## Which pressure gives Tl3AsSe3 (R3m) the wanted minimum direct gap

This entry looks for the pressure at which Tl3AsSe3 (R3m) has a minimum direct gap of 0.94 eV, within 0.03 eV. The runs use HSE06@PBE in GPAW. r2SCAN was used for the preceding structure relaxation. Runs are available only at 0, 1, 2 and 3 GPa.

The first calculation is done at 0 GPa. It gives 1.23 eV. The first run sat at the edge of the available settings. It came out too high. Settings on only one side are left to try. The run with 1 GPa gives 0.96 eV. That is within the allowed distance from 0.94 eV. The search is complete.